For ZrZn2 (cubic Laves), the aim is to find the strain along [001] under uniaxial stress at which the volume per atom comes to 16.37 Å³ within 0.01 Å³. Calculations with optB88-vdW, carried out in SIESTA, settle the matter. It should be kept in mind that the available settings are restricted to -3, -2, -1 and 0 %, and no calculation can be performed between or beyond them.

A first calculation at 0 % yields 16.40 Å³. It is known that stretching a crystal usually gives it more volume. With the current value too high, this fixes the side on which the search must continue, and the run with -2 % returned 16.25 Å³. Because the target lies between what -2 % and 0 % give, a run at the intermediate setting -1 % follows, with the result 16.33 Å³. With -1 % and 0 % adjacent among the available settings and their results lying on opposite sides of 16.37 Å³, no setting remains that could satisfy the tolerance. The nearest result, 16.40 Å³, comes from 0 %. A linear estimate between the two suggests that the target would be met at about -0.4 %.